# Share of As replaced by P as a route to a target mean nearest-neighbour distance in InAs (zinc blende)

At which share of As replaced by P does the mean nearest-neighbour distance of InAs (zinc blende) reach 2.591 Å, within 0.002 Å? Calculations with GFN1-xTB in tblite 0.8.0 answer this. The available settings are 0, 25, 50 and 75 %, and no others can be run.

Starting at 50 %, the calculation gives 2.595 Å. Too high so far. To learn the direction, a second run is made at 0 %, giving 2.635 Å.

The last step took the value further from the target. The next run is at 75 %, on the other side, and gives 2.590 Å. That lies within the tolerance around the target of 2.591 Å. The search stops here.